Calculations with PBEsol in the unnamed plane-wave code are used to find the strain along [100] under uniaxial stress that brings the uniaxial stress of EuGaO3 (C2/m) to -1.8 GPa, within 0.2 GPa. Calculations are available only at the following settings: -1.6, -0.8, +0.8 and +1.6 %.

A first run is made at -0.8 %. It gives -1.0 GPa. The result is too high, and because more stretching needs more tensile stress, the next setting is -1.6 %. It yields -1.9 GPa. With this value inside the tolerance, the search is complete after two runs. Exactly -1.8 GPa would follow at about -1.511 %, by interpolation between the runs.